Calculations with PET-OMAD-S, run in UPET, were set up to find the share of F replaced by H at which the density of NaF (rock salt) reached 2.146 g/cm³, give or take 0.070 g/cm³. Only a fixed set of settings was available for the simulations: 0, 25, 50, 75 and 100 %.

The initial run was made at 75 % and gave 1.770 g/cm³.

The value was below the target, but one run gave no direction, so the next was made at 25 %, giving 2.441 g/cm³.

Fitting a straight line to the last two runs gave an estimate of about 47 %. The closest available setting was 50 %, and it yielded 2.099 g/cm³.

This matched 2.146 g/cm³ closely enough, and the search was complete.

The table that follows records all the runs in the order they took place.

| share replaced (%) | density (g/cm³) |
|---|---|
| 75 | 1.770 |
| 25 | 2.441 |
| 50 | 2.099 |